Matching a desired Young's modulus within a set of crystals of space group P6_3/mmc

Among 13 crystals of space group P6_3/mmc, I looked for one with a Young's modulus of 42 GPa within 3 GPa, calculating the Young's modulus with PET-OMat-S+D3(BJ) in UPET 0.3.1 for one candidate at a time.

The formation energy of every candidate is known from earlier calculations and is given in the following table.

| candidate | formation energy (eV/atom) |
|---|---|
| InS | −0.6042 |
| SrReH9 | −0.3182 |
| KHgSb | −0.3258 |
| CsHgSb | −0.3395 |
| InSe | −0.4895 |
| NaBeBi | 0.0593 |
| WSe2 | −0.5561 |
| MoSe2 | −0.6836 |
| InTe | −0.2859 |
| CaReH9 | −0.2765 |
| WS2 | −0.9509 |
| ScN | −1.9778 |
| WMo3S8 | −0.9961 |

For crystals of space group P6_3/mmc, previous results indicate that the Young's modulus is mostly lower when the formation energy is higher. This guided my selection.

I started the search with CsHgSb, whose Young's modulus came out as 32 GPa. The value falls short of the target. I therefore chose a candidate with a lower formation energy, namely InSe (−0.4895 eV/atom), and obtained 37 GPa. A straight line through the last two results puts the target at a formation energy of about −0.6395 eV/atom. Of the remaining candidates, InS comes closest, at −0.6042 eV/atom, and it gave 45 GPa. This agrees with 42 GPa within the tolerance, so no further candidates needed to be examined.